The question is this. At what number of layers does the ionisation energy of MoSe2 (P6_3/mmc) reach 5.29 eV, within 0.02 eV? We answer it with HSE06@PBE calculations in GPAW. Before these calculations, each crystal structure had been relaxed with rev-vdW-DF2. We can only run the calculations at 1, 2, 3 and 4 layers.

At 3 layers, the starting point, the value is 5.19 eV. The value is below the target. To find out which way to move, we add a run at 2 layers. This gives 5.30 eV. That lies within the tolerance. The search is complete after two runs.